## Setting the isotropic strain to reach a chosen shortest interatomic distance in NaF (rock salt)

At which isotropic strain does the shortest interatomic distance of NaF (rock salt) come to 2.383 Å? We accept results within 0.005 Å. The calculations use PBEsol in the unnamed plane-wave code. Only the following settings are possible for the runs: -1, 0, +2.5 and +3 %.

We start at 0 %. The result is 2.315 Å.

It is known that stretching the lattice lengthens the bonds. The current value is too low, so the next setting was +3 %. This run gave 2.384 Å.

This is within the tolerance, and the search is finished.